**Which of the crystals of space group P2_1/c has the wanted density**

We look for a crystal among 9 crystals of space group P2_1/c whose density is 7.327 g/cm³, to within 0.200 g/cm³. Candidates are calculated one by one with SevenNet-l3i5 in SevenNet. The table below gives the mean atomic mass of every candidate, which is known beforehand.

| candidate | mean atomic mass (u) |
|---|---|
| TiO2 | 27 |
| Ni3P2O8 | 28 |
| LaYAl2O6 | 38 |
| HfO2 | 70 |
| ZrO2 | 41 |
| TaNbO4 | 56 |
| NaSb | 72 |
| HfSiO4 | 45 |
| LiCoF4 | 24 |

We rely on a trend seen in earlier results for crystals of space group P2_1/c. Those with a higher mean atomic mass mostly have a higher density.

1. The search begins with LiCoF4, and the result is 3.465 g/cm³.
2. Too low. Moving to a higher mean atomic mass, the search takes TaNbO4, at 56 u, which returns 7.678 g/cm³.
3. Since the result exceeds the target, the next choice is HfSiO4, whose mean atomic mass of 45 u is lower. It yields 7.380 g/cm³.

This crystal is the one the search was for. It took three runs to find it.